Which of the crystals of space group R-3m that contain hafnium has the elastic constant C12 we want

Which of these 11 crystals of space group R-3m that contain hafnium has an elastic constant C12 of 88.37 GPa, give or take 3.00 GPa? We go through them one by one, computing the elastic constant C12 with SevenNet-l3i5 in SevenNet. Earlier calculations provide the mean nearest-neighbour distance for all of the candidates, collected in this table:

| candidate | mean nearest-neighbour distance (Å) |
|---|---|
| Hf2Ta2NbC5 | 2.264 |
| Zr4HfO10 | 2.215 |
| Zr2Hf2TiS10 | 2.535 |
| Hf5CN4 | 2.264 |
| HfTi4N5 | 2.149 |
| ZrHf | 3.190 |
| Hf3TiC4 | 2.278 |
| Zr2Hf2C3N | 2.297 |
| Hf2Sn3O10 | 2.187 |
| Hf2Ta3C5 | 2.260 |
| Hf4TiC5 | 2.286 |

For crystals of space group R-3m that contain hafnium, earlier results show that the mean nearest-neighbour distance and the elastic constant C12 mostly move in opposite directions, with a larger mean nearest-neighbour distance going along with a lower elastic constant C12, and that guides the search. Our first pick is Hf4TiC5. It comes out at 126.28 GPa. The result is too high, so a crystal with a larger mean nearest-neighbour distance comes next: Zr2Hf2TiS10, with a mean nearest-neighbour distance of 2.535 Å. It gives 102.15 GPa. The value lies above the target. A crystal with a larger mean nearest-neighbour distance should help, so ZrHf (3.190 Å) is next, giving 86.86 GPa. The result for ZrHf is 86.86 GPa, close enough to 88.37 GPa, and that took three runs in total.